The elastic constant C11 of crystals that contain tantalum and a search for a target value

I have 8 crystals that contain tantalum to choose from and want one with an elastic constant C11 of 286 GPa, within 4 GPa. The elastic constant C11 is calculated with vdW-DF in SIESTA 5.4.2, candidate by candidate.

For each candidate, the mean nearest-neighbour distance is known from earlier calculations and is given here.

\begin{tabular}{lr}
\hline
candidate & mean nearest-neighbour distance (Å) \\
\hline
LiTaO3 (R3c) & 1.96 \\
TaZnO3 (cubic perovskite) & 2.17 \\
Li2TaNbO6 (R-3) & 2.02 \\
TaCdO3 (cubic perovskite) & 2.19 \\
HfTaC2 (P-4m2) & 2.13 \\
TaHgO3 (cubic perovskite) & 2.20 \\
TaCo3 (Cu3Au type) & 2.60 \\
MgTaO3 (cubic perovskite) & 2.18 \\
\hline
\end{tabular}

Earlier results for crystals that contain tantalum show that those with a larger mean nearest-neighbour distance mostly have a higher elastic constant C11. I use this to guide my choice. First I calculate TaZnO3, which gives 374 GPa. That is too high, so I turn to a crystal with a smaller mean nearest-neighbour distance: LiTaO3, whose mean nearest-neighbour distance is 1.96 Å. It gives 215 GPa. The linear estimate from the last two results is a mean nearest-neighbour distance of about 2.05 Å. Among the remaining crystals, Li2TaNbO6 with 2.02 Å is nearest, and its result is 254 GPa. From the last two results, a straight line suggests a mean nearest-neighbour distance near 2.07 Å. I take HfTaC2, the nearest of those left at 2.13 Å, and obtain 286 GPa. This crystal meets the requirement, so no further candidates need to be checked.